**WSi2 (I4/mmm): biaxial strain in the (100) plane required for a specified maximum zone-centre phonon frequency without LO shift**

This search looks for the biaxial strain in the (100) plane that brings the maximum zone-centre phonon frequency without LO shift of WSi2 (I4/mmm) to 472.8 cm⁻¹, to within 3.0 cm⁻¹, using PBE calculations in CP2K 2026.2. The set of permitted settings is limited to -2.25, -1.5, -0.75 and 0 %.

Starting at −2.25 %, the run returns 478.4 cm⁻¹. With the first run at an end of the range and its value too high, only one direction is left to explore. The workflow continues with −1.5 %: 465.8 cm⁻¹. Between −2.25 % and −1.5 % the result passes the target of 472.8 cm⁻¹, but both values stay outside the tolerance and no further setting is available. The best result is 478.4 cm⁻¹, at −2.25 %. A straight line through the two results reaches the target at about −1.92 %.